Search among 13 crystals of space group Pm-3m that contain carbon for one with a maximum atomic spin moment of 2.1 μB, with a tolerance of 0.2 μB. The maximum atomic spin moment of each candidate is calculated in turn, with PBE in VASP 6.6.1. The table below collects the mean nearest-neighbour distance of each candidate, known from previous calculations.

```json
[
  {"candidate": "Mn3AsC", "mean nearest-neighbour distance (Å)": 2.06},
  {"candidate": "ZnCo3C", "mean nearest-neighbour distance (Å)": 2.02},
  {"candidate": "Gd3AlC", "mean nearest-neighbour distance (Å)": 2.67},
  {"candidate": "Gd3ZnC", "mean nearest-neighbour distance (Å)": 2.67},
  {"candidate": "ZnFe3C", "mean nearest-neighbour distance (Å)": 2.04},
  {"candidate": "Mn3GaC", "mean nearest-neighbour distance (Å)": 2.06},
  {"candidate": "Mn3AlC", "mean nearest-neighbour distance (Å)": 2.06},
  {"candidate": "Gd3TiC", "mean nearest-neighbour distance (Å)": 2.71},
  {"candidate": "Gd3InC", "mean nearest-neighbour distance (Å)": 2.70},
  {"candidate": "LiCo3C", "mean nearest-neighbour distance (Å)": 2.01},
  {"candidate": "AlFe3C", "mean nearest-neighbour distance (Å)": 2.03},
  {"candidate": "Fe3HgC", "mean nearest-neighbour distance (Å)": 2.13},
  {"candidate": "Co3PbC", "mean nearest-neighbour distance (Å)": 2.11}
]
```

Previous data on crystals of space group Pm-3m that contain carbon link a larger mean nearest-neighbour distance to a larger maximum atomic spin moment in most cases, and that steers which candidate comes next. A first calculation on Co3PbC returns 0.7 μB. Below target, so the next pick is Gd3AlC, whose mean nearest-neighbour distance, 2.67 Å, is larger. Result: 6.8 μB. Too high. Next is Fe3HgC, which has a smaller mean nearest-neighbour distance (2.13 Å), giving 2.2 μB. Found it. This crystal meets the tolerance after three runs.